The search covers 14 selenium vacancies, looking for one with a defect formation energy of 1.847 eV, within 0.060 eV. Each candidate is calculated separately with rev-vdW-DF2 in VASP 6.6.1.

Earlier calculations give the maximum shift of a host atom of each candidate, as listed below.

```
candidate   crystal structure                                                defect  max. shift of a host atom (Å)
W4Te3Se5                   Pm            Se vacancy (site 1 of 5), cell of 23 atoms                           0.13
Pt2SnSe6                P-3m1            Se vacancy (site 1 of 3), cell of 35 atoms                           0.13
Bi3TeSe2                 P3m1            Se vacancy (site 3 of 4), cell of 35 atoms                           0.21
PtSnSe2S2                P2/m                          Se vacancy, cell of 23 atoms                           0.24
WMo3Se4S4                  Pm            Se vacancy (site 4 of 4), cell of 23 atoms                           0.09
Zr2HfTaSe8               P2/m  Se vacancy (next to 2 Hf and 1 Zr), cell of 23 atoms                           0.06
TiMoTe3Se                P3m1                          Se vacancy, cell of 23 atoms                           0.90
MgIn2Se4                 R-3m            Se vacancy (3-fold site), cell of 27 atoms                           0.96
NbWMo2Se8               P-6m2            Se vacancy (site 3 of 4), cell of 35 atoms                           0.08
TiSn2Se2S4               P3m1           Se vacancy (next to 3 Ti), cell of 35 atoms                           0.27
GeSe2               CdI2 type                          Se vacancy, cell of 26 atoms                           0.25
WMoTeSe3                 P3m1            Se vacancy (site 1 of 3), cell of 23 atoms                           0.04
ZrMoTe2Se2                 Pm            Se vacancy (site 2 of 2), cell of 23 atoms                           0.38
NbMoSe4                 P-6m2           Se vacancy (next to 3 Mo), cell of 23 atoms                           0.04
```

A pattern from earlier results for selenium vacancies helps here: those whose maximum shift of a host atom is larger mostly have a defect formation energy that is lower.

1. We begin with the Se vacancy in Pt2SnSe6. Its defect formation energy comes out as 1.935 eV.
2. The result lies above the target. We move to a crystal with a larger maximum shift of a host atom, the Se vacancy in PtSnSe2S2 (0.24 Å), and get 1.887 eV.

That matches the target of 1.847 eV within the tolerance, so the search ends with this crystal.